Finding the thickness of a film with (11-20) faces that gives TaC (WC type) a chosen mean nearest-neighbour distance

The mean nearest-neighbour distance of TaC (WC type) depends on the thickness of a film with (11-20) faces. We look for the thickness of a film with (11-20) faces that gives 2.1781 Å, within 0.0030 Å. For this we run PBE calculations in VASP 6.6.1. Only a fixed set of settings is available. These are 6.1, 7.6, 9.2 and 10.7 Å.

The first run is at 6.1 Å. It gives 2.1226 Å. The first run was made at an extreme setting. Its result was too low. That leaves only the settings on one side. The next choice is 7.6 Å, which gives 2.1542 Å. The direction was right, but the step was too small. The next run is at 9.2 Å. The result is 2.1764 Å. This value is close enough to the target. No further runs are needed.

The next table collects the runs described so far. They are listed in the order they were made.

```
thickness (Å)	mean nearest-neighbour distance (Å)
6.1	2.1226
7.6	2.1542
9.2	2.1764
```